**Finding the biaxial strain in the (0001) plane that gives Ti3Co3SiGe2 (P-6) a chosen strain normal to the plane**

The question here is at which biaxial strain in the (0001) plane the strain normal to the plane of Ti3Co3SiGe2 (P-6) reaches -1.6 %, within 0.2 %. We answer it with PBEsol calculations in VASP. We can run the calculation at -2, -1, +1 and +2 %, and at no other setting.

At +2 %, the first calculation gives -2.1 %. The result so far is too low, and a crystal that is stretched in a plane usually gets thinner across it. On that basis the search continues with -1 %, which returns 1.0 %. The target lies between the results at -1 % and +2 %, so we try +1 %, which lies between them. It gives -1.0 %. Neither +1 % nor +2 % gives a result within the tolerance, although the target of -1.6 % lies between them and they are adjacent among the available settings. The closer of the two is +2 %, with -2.1 %. Drawing a straight line between their results gives an estimate of about +1.5 % for the target.